The aim is to find the pressure at which CaHfO3 (cubic perovskite) has a mean nearest-neighbour distance of 2.1674 Å, to within 0.0020 Å. The runs use PBEsol in VASP 6.6.1. Only the settings 0, 3, 6, 9 and 12 GPa are available, so the search is limited to these values.

At 0 GPa, the first result is 2.1993 Å.

Our value is too high, and pressure usually brings the atoms closer together. The search therefore moves to 6 GPa, where we get 2.1764 Å.

Following a straight line through the two latest results, the target should lie near 8.4 GPa. The run at 9 GPa, the nearest setting, gives 2.1661 Å.

The result matches the target within the tolerance, so we stop here.